## Finding the strain along [0001] under uniaxial stress that gives VGaC2 (P3m1) a chosen density

For VGaC2 (P3m1), the density should reach 5.04 g/cm³, within 0.01 g/cm³. The task is to find the strain along [0001] under uniaxial stress at which this happens. Each run is a SevenNet-l3i5 calculation in SevenNet. We were limited to runs at 0, +1.5, +3 and +4.5 %.

A first run is made at +4.5 %. It gives 5.01 g/cm³. So far the result is too low. Since stretching a crystal usually lowers its density, the next setting should be +1.5 %. The run with +1.5 % gives 5.11 g/cm³. A linear estimate from the last two runs puts the target near +3.6 %. The closest setting I can use is +3 %. The result there is 5.06 g/cm³. No setting meets the target of 5.04 g/cm³. It falls between the results for +3 % and +4.5 %, which are neighbours. Both results miss the tolerance. The best choice is +3 %, which gives 5.06 g/cm³. Linear interpolation puts the target at about +3.6 %.